A search over crystals that contain silicon for a target Debye temperature

We have 11 crystals that contain silicon. We want one with a Debye temperature of 673.16 K, give or take 10.00 K. Each candidate is calculated separately with SevenNet-0 in SevenNet. Here is the volume per atom of each candidate. We know these from earlier calculations.

```
candidate            volume per atom (Å³)
In6IrSi2O8 (Fm-3m)                 15.652
Si5Ge3Sn2 (Cm)                     23.940
ZrCoRuSi2 (I-4m2)                  14.685
SiGe2SnO8 (P1)                     17.955
TaVSi4 (C2/m)                      13.893
Si3Ge8Sn6C3 (Pm)                   22.135
TiVSi4 (F222)                      13.489
Ti2TaPd3SiGe2 (Pm)                 15.741
V10Si3Sn3 (P-62m)                  15.187
Mg2SiGeSe6 (R3)                    22.438
Li2Al2Si3GeO12 (P1)                10.295
```

Among crystals that contain silicon, earlier results link the two properties. A larger volume per atom mostly comes with a lower Debye temperature. That guides the next choice. We calculate Si5Ge3Sn2 first and get 261.96 K. The result is too low, so the next volume per atom should be smaller. Li2Al2Si3GeO12 has 10.295 Å³. It gives 670.79 K. Li2Al2Si3GeO12 meets the target. It gives 670.79 K. The search took two runs.